Finding the biaxial strain in the (0001) plane that gives AlInP2 (R3m) a chosen effective electron mass

We want to find the biaxial strain in the (0001) plane at which AlInP2 (R3m) has an effective electron mass of 0.362 mₑ, with a tolerance of 0.010 mₑ. To do this, we run PBE calculations in the unnamed code at several settings. Runs were not possible at arbitrary settings. We could use -2, 0, +1 and +2 % and no others.

At +1 %, the starting point, the calculation yields 0.114 mₑ.
The value is too low so far. Since one result says nothing about the direction, we try a second setting, 0 %, and obtain 0.121 mₑ.
Since the last step helped but did not reach the target, we take -2 %, further along, and get 0.369 mₑ.
That is close enough to the target of 0.362 mₑ, and no further runs were needed. In total the search took three runs.